**Looking for the pressure that gives GaP (zinc blende) the wanted longitudinal speed of sound**

We want the longitudinal speed of sound of GaP (zinc blende) at 6.14 km/s, within 0.01 km/s, and need the pressure that gets us there. Method: PBEsol, program: Quantum ESPRESSO. The available settings are limited to 0, 0.5, 1 and 2 GPa, and the answer must be sought among these.

At 2 GPa the first run comes out at 6.23 km/s. Since the first run already used an extreme setting and its value was too high, the search can only move one way. 0.5 GPa is next and gives 6.14 km/s. This falls within the tolerance of the target, and the search ends after two runs.